Goal: among 8 films that contain tellurium, find one whose ionisation energy is 5.330 eV within 0.070 eV. Calculations use PBEsol in Quantum ESPRESSO, one crystal at a time.

Earlier calculations provide the following values of mean nearest-neighbour distance for the candidates.

| candidate | crystal structure | film | mean nearest-neighbour distance (Å) |
|---|---|---|---|
| Cs2Te(001) | Pnma | 22.8 Å | 3.692 |
| Pb2TeS(010) | C2/m | 11.0 Å | 2.891 |
| CaTe(110) | rock salt | 8.9 Å | 3.046 |
| CdHgTeS(11-20) | – | 9 Å, S at the surface | 2.593 |
| SnPb4TeSe4(11-20) | R3m | 4.3 Å | 2.808 |
| RbAuTe(001) | Pmma | 21.6 Å | 2.957 |
| MgZn2Cd2Te5(010) | Imm2 | 6.7 Å | 2.677 |
| Be2Cd3TeS4(100) | I-4m2 | 3.9 Å | 2.221 |

We use a trend from earlier results for films that contain tellurium: where the mean nearest-neighbour distance is larger, the ionisation energy is mostly lower.

For SnPb4TeSe4(11-20), the first candidate, the ionisation energy is 4.656 eV.

Since the result is too low, the next candidate has a smaller mean nearest-neighbour distance: MgZn2Cd2Te5(010), at 2.677 Å, giving 5.163 eV.

The linear estimate is a mean nearest-neighbour distance of about 2.634 Å. The closest remaining candidate is CdHgTeS(11-20), at 2.593 Å, which gives 5.436 eV.

Across three runs, the search did not reach its goal. The data and the guiding rule place the wanted mean nearest-neighbour distance between 2.593 Å and 2.677 Å. There is no untried candidate in that interval. The nearest value was 5.436 eV, for CdHgTeS(11-20).